The aim is to find the biaxial strain in the (001) plane at which the mean nearest-neighbour distance of SiSnSe2S2 (C2) reaches 2.238 Å, to within 0.001 Å. Calculations with PBEsol in the unnamed plane-wave code are used for this. The choice of setting is confined to 0, +1.5, +3 and +4.5 %.

At 0 %, the first result is 2.232 Å.

The value so far is too low. Since stretching a crystal usually moves its atoms apart, the next setting is +3 %, which gives 2.238 Å.

With 2.238 Å at +3 %, the target of 2.238 Å is reached after two runs.